# Search for the biaxial strain in the (001) plane at which K2PtCl6 (Fm-3m) reaches a given volume per atom

For K2PtCl6 (Fm-3m), the biaxial strain in the (001) plane is varied until the volume per atom comes to 24.567 Å³ within 0.030 Å³. Runs use SIESTA with PBEsol. Each run must use one of the following settings: -2.25, -1.5, -0.75 and 0 %.

Starting at −2.25 %, the result is 24.355 Å³. So far the value is too low. Given that stretching a crystal usually gives it more volume, −1.5 % is run next and produces 24.561 Å³. The result lies within the tolerance of the target, and the search stops after two runs.